# Searching crystals that contain caesium for a chosen minimum direct gap

This search goes through 14 crystals that contain caesium to find one whose minimum direct gap is 4.95 eV, within 0.20 eV. Candidates are run one at a time with optB88-vdW in CP2K. Before these calculations, the structures had been relaxed with r2SCAN. Each candidate's mean atomic mass is known in advance. The values are:

```
candidate,structure,mean atomic mass (u)
Cs2Sn2Br3Cl3,Pmm2,85
Cs2YAgCl6,Fm-3m,68
CsMgCl3,P6_3/mmc,53
Cs2Pb2Br3Cl3,Pmm2,103
CsMgI3,P6_3/mmc,108
Cs2Cd2Br3Cl3,Pmm2,84
Cs2InAgCl6,Fm-3m,70
Cs2AgSbCl6,Fm-3m,71
Cs2Ca2Br3Cl3,Pmm2,69
CsMgBr3,P6_3/mmc,79
Cs2Ba2Br3Cl3,Pmm2,89
Cs2AgPCl6,Fm-3m,62
Cs2RbBiF6,Fm-3m,67
Cs2O,R-3m,94
```

The search is guided by a trend seen in earlier results for crystals that contain caesium. Those with a higher mean atomic mass mostly have a smaller minimum direct gap. First up is Cs2Ca2Br3Cl3, with a result of 4.63 eV. Since the value is too low, we pick Cs2RbBiF6, whose mean atomic mass is lower at 67 u. The calculation gives 4.95 eV. This crystal therefore meets the target of 4.95 eV, and the search is complete after two runs.